One candidate at a time, SevenNet-l3i5 calculations in SevenNet give the maximum zone-centre phonon frequency without LO shift of 12 crystals that contain lead, until one reaches 167 cm⁻¹ within 30 cm⁻¹. The table lists the mean nearest-neighbour distance of the candidates, taken from earlier calculations.

```
candidate      structure  mean nearest-neighbour distance (Å)
Ti2SnPb3O9          P4mm                               2.0397
Si7Ge4PbC4          P3m1                               2.0824
Rb2Pb3Bi            R-3m                               3.5938
Na2Pb6BiSbO12        R-3                               2.2100
Mg3Pb3Se2S4           Cm                               2.7374
NbPb2BiO6         P4/mmm                               2.2532
PtPb              P6/mmm                               2.9167
CaPbF4              R-3m                               2.4234
Ti2SnPb3O9        P4/mmm                               2.1500
HgSnPb4Se6         P-3m1                               3.0304
PbClF             P4/nmm                               2.7535
ScTaPb2O6           Pmm2                               2.0643
```

For crystals that contain lead, earlier results show that a larger mean nearest-neighbour distance mostly goes with a lower maximum zone-centre phonon frequency without LO shift, and the choice of candidates follows this.

We start with Rb2Pb3Bi, which gives 64 cm⁻¹.

The value is below the target. A candidate with a smaller mean nearest-neighbour distance, HgSnPb4Se6 at 3.0304 Å, gives 156 cm⁻¹.

This is within tolerance of the target, 167 cm⁻¹, so this crystal is the one sought. The search took two runs.